# Matching a wanted band gap within a set of crystals that contain tantalum

Using GPAW 26.7.0 with r2SCAN, we calculate the band gap of 8 crystals that contain tantalum one at a time, until one reaches 1.5 eV within 0.1 eV. The crystal structures were not relaxed with the same method. That step had already been done with PBEsol.

We already know the mean atomic mass of each crystal, and the table gives these values.

| candidate | mean atomic mass (u) |
|---|---|
| TaWMo2N2 (P2_1/m) | 97.45 |
| TaAl (P-3m1) | 103.97 |
| TaCu3SeS3 (R3m) | 68.34 |
| K2TaSbO6 (Fm-3m) | 47.69 |
| TaCu3TeSe3 (R3m) | 92.01 |
| ScTaO4 (P-4m2) | 48.32 |
| KLiTa2O6 (R3) | 50.39 |
| TaMo2 (I4/mmm) | 124.28 |

Among crystals that contain tantalum, a higher mean atomic mass has mostly gone together with a smaller band gap in earlier results. This helps us decide which candidate to try next. For ScTaO4, the first crystal we calculate, the band gap is 3.0 eV. Since the value is too high, the next candidate should have a higher mean atomic mass. We take TaCu3SeS3, with 68.34 u, which gives 2.0 eV. The result is above the target. We therefore choose a candidate with a higher mean atomic mass, namely TaCu3TeSe3 at 92.01 u, and obtain 1.5 eV. Since this falls within the tolerance, this crystal is the answer, found after three runs.